To identify which of 15 crystals of space group Pmm2 that contain arsenic reaches a mean nearest-neighbour distance of 2.488 Å, within 0.010 Å, the candidates are calculated in turn with r2SCAN in VASP. Values of the mean atomic mass are known for all candidates and are summarised below.

```json
[
  {"candidate": "NbCd2SbAs4", "mean atomic mass (u)": 92.4},
  {"candidate": "Ga2In2As3P", "mean atomic mass (u)": 78.1},
  {"candidate": "Al2In2SbAs3", "mean atomic mass (u)": 78.8},
  {"candidate": "GaInAsP", "mean atomic mass (u)": 72.6},
  {"candidate": "Al5GaSb2As4", "mean atomic mass (u)": 62.3},
  {"candidate": "Al2In2Sb3As", "mean atomic mass (u)": 90.5},
  {"candidate": "AlInSbAs", "mean atomic mass (u)": 84.6},
  {"candidate": "TaCd2SbAs4", "mean atomic mass (u)": 103.4},
  {"candidate": "In4SbAs2N", "mean atomic mass (u)": 93.1},
  {"candidate": "AlIn5Sb2As4", "mean atomic mass (u)": 95.4},
  {"candidate": "AlIn2BAs4", "mean atomic mass (u)": 70.9},
  {"candidate": "AlIn5As4N2", "mean atomic mass (u)": 77.4},
  {"candidate": "Al2SbAs", "mean atomic mass (u)": 62.7},
  {"candidate": "VCd2SbAs4", "mean atomic mass (u)": 87.2},
  {"candidate": "AlIn5As2P4", "mean atomic mass (u)": 72.9}
]
```

It is known from earlier results for crystals of space group Pmm2 that contain arsenic that the mean nearest-neighbour distance is mostly larger when the mean atomic mass is higher. The search is directed accordingly. For Al2In2SbAs3, taken first, the mean nearest-neighbour distance is found to be 2.547 Å. As the value is too high, AlIn2BAs4 is calculated next, its mean atomic mass being lower at 70.9 u. The result is 2.333 Å. A mean atomic mass of about 76.6 u is estimated for the target by a straight line through the last two points. AlIn5As4N2, with 77.4 u, comes nearest and yields 2.298 Å. Contrary to the rule of thumb, AlIn5As4N2 gives a value further from the target, which shows that the mean atomic mass is not the only factor. The search goes on. As the value is too low, Ga2In2As3P is calculated next, its mean atomic mass being higher at 78.1 u. The result is 2.478 Å. The target is met by this crystal, so no further candidates are examined.